Runs with PBE in GPAW 26.7.0 determine at which biaxial strain in the (001) plane the strain normal to the plane of GaCuSeS (Pmm2) comes to -1.77 %, within 0.20 %. Runs are possible only at the following settings: -2, -1, +1 and +2 %.

First run at -1 %: 1.16 %.

The value so far is too high. Since a crystal that is stretched in a plane usually gets thinner across it, the next run uses +1 %, which gives -1.15 %.

By a straight line through the last two runs, the target lies near +1.5 %. At +2 %, the nearest available setting, the result is -2.32 %.

The search ends without a match. The results for +1 % and +2 %, which are neighbours, bracket -1.77 %, yet both fall outside the tolerance. The closest is +2 % at -2.32 %, and linear interpolation puts the target near +1.5 %.